# Finding a target surface energy among films with (10-10) faces

The task is to find which of 15 films with (10-10) faces has a surface energy of 1.7 J/m², within 0.1 J/m². We calculate the surface energy for one candidate at a time with PBE in Quantum ESPRESSO 7.5.

Here are the mean nearest-neighbour distances of the candidates, all from earlier calculations.

| candidate | crystal structure | film | mean nearest-neighbour distance (Å) |
|---|---|---|---|
| HfTaC2(10-10) | R-3m | 3.7 Å | 2.13 |
| CoCu(10-10) | NiAs type | 6.5 Å | 2.44 |
| Zr2CN(10-10) | P-3m1 | 8.4 Å | 2.26 |
| Ti2CN(10-10) | R-3m | 3.5 Å | 1.99 |
| Pb3Te2S(10-10) | P-3m1 | 11.7 Å | 3.00 |
| TiFeS2(10-10) | P-3m1 | 8.7 Å | 2.35 |
| ZrRe2(10-10) | P6_3/mmc | 9.2 Å | 2.71 |
| YAl2N3(10-10) | P-3m1 | 8.1 Å | 1.94 |
| Hf2CO(10-10) | R-3m | 4.7 Å | 2.13 |
| NbN(10-10) | NiAs type | 5.2 Å | 2.13 |
| MgTe(10-10) | wurtzite | 16.0 Å | 2.78 |
| NiBi(10-10) | NiAs type | 7.2 Å | 2.61 |
| Ti2O(10-10) | CdI2 type | 10.3 Å | 2.08 |
| TiMoN2(10-10) | P-3m1 | 7.4 Å | 2.08 |
| ZrAlN2(10-10) | P-3m1 | 5.2 Å | 2.03 |

Within films with (10-10) faces, earlier results link the two properties. Crystals with a larger mean nearest-neighbour distance mostly have a lower surface energy, and we pick the next candidate with this in mind.

For Ti2O(10-10), the first crystal we try, the result is 2.6 J/m².

The value is above the target, so we go to a larger mean nearest-neighbour distance. CoCu(10-10), with 2.44 Å, gives 1.7 J/m².

This is the one we were looking for, found after two runs.